The question here is which of 11 crystals that contain fluorine has a band gap of 4.68 eV, within 0.30 eV. We calculate the band gap for one candidate at a time, using PBE+D3(BJ) in ABINIT 10.8.3.

We start from results that are already available. Earlier calculations give the following values of formation energy for the candidates.

| candidate | structure | formation energy (eV/atom) |
|---|---|---|
| MgF2 | rutile | −3.56 |
| RbF | CsCl type | −2.66 |
| HgIF | P-4m2 | −0.93 |
| InH4NF4 | I4/mcm | −1.57 |
| GaH4NF4 | I4/mcm | −1.65 |
| RbF | rock salt | −2.73 |
| Cs2GeF6 | Fm-3m | −2.80 |
| Cs2PbF6 | Fm-3m | −2.44 |
| AgF2 | P2_1/c | −1.09 |
| RbF | zinc blende | −2.62 |
| Cs2SiF6 | Fm-3m | −3.21 |

In crystals that contain fluorine, as earlier results show, the band gap mostly decreases as the formation energy becomes higher. This served as our guide in the search.

Our first candidate, RbF (rock salt), gives a band gap of 5.59 eV.

Too high, so we move to a higher formation energy. The candidate Cs2PbF6 has −2.44 eV/atom and gives 3.74 eV.

A straight-line estimate through the latest two results gives a formation energy of about −2.59 eV/atom. Of the candidates not yet calculated, RbF (zinc blende) lies nearest, at −2.62 eV/atom, and yields 4.69 eV.

This crystal is the one the search was after. Finding it took three runs in total.